The target is a volume per atom of 10.12 Å³ for TiO2 (rutile), with a tolerance of 0.01 Å³. The setting varied is uniaxial strain along z, and each point is calculated with PBEsol in the unnamed plane-wave code. Runs are restricted to -3, -2.4, -1.8, -1.2, -0.6 and 0 %, with no intermediate settings possible.

The search begins at 0 %, with a result of 10.33 Å³. Because stretching a crystal usually gives it more volume, a value that is too high points to -0.6 % as the next setting. That run gives 10.26 Å³.

A straight line through the last two runs reaches the target at about -1.80 %. The nearest available setting is -1.8 %, which gives 10.14 Å³. The direction is right, so the search continues further, to -2.4 %, and obtains 10.08 Å³. Neither -2.4 % nor -1.8 % gives a result within the tolerance, although the target of 10.12 Å³ lies between them and no setting exists in between. The best is -1.8 %, with 10.14 Å³. A straight line through both results meets the target at roughly -2.00 %.